At which shear strain between [1-100] and [0001] does the phonon-limited hole mobility at 300 K of BN (wurtzite) come to 689.63 cm²/(V s), within 20.00 cm²/(V s)? This is determined by calculations with PBEsol in Quantum ESPRESSO 7.5. For the mobility, the bands were fitted to HSE06 in VASP, and the electron–phonon couplings come from a GGA in Quantum ESPRESSO. No settings other than 0, +1.5, +3 and +4.5 % can be run.

The initial calculation is made at 0 % and returns 486.07 cm²/(V s). With +1.5 %, the next run gives 536.29 cm²/(V s). This follows from the first run, which used the outermost setting and returned a value that was too low, so only one side of the range was left to search. The value moved toward the target without reaching it. A run further on, at +3 %, yields 682.37 cm²/(V s). This meets the target: at +3 % the value is 682.37 cm²/(V s), after three runs.